At which biaxial strain in its plane does the film height of NiSb2Te4 (single layer) reach 10.399 Å, within 0.020 Å? We answer this with PBE calculations in VASP 6.6.1. Calculations can be done at 0, +1, +2 and +3 % only.

First run: 0 %, giving 10.516 Å. The starting setting was at the edge of the range, and its value is too high. So the search can only move one way. Next is +2 %, with a result of 10.289 Å. Drawing a straight line through the last two results gives about +1.0 %. At +1 %, the nearest setting, the result is 10.403 Å. This value is within the tolerance of the target. The search took three runs in total.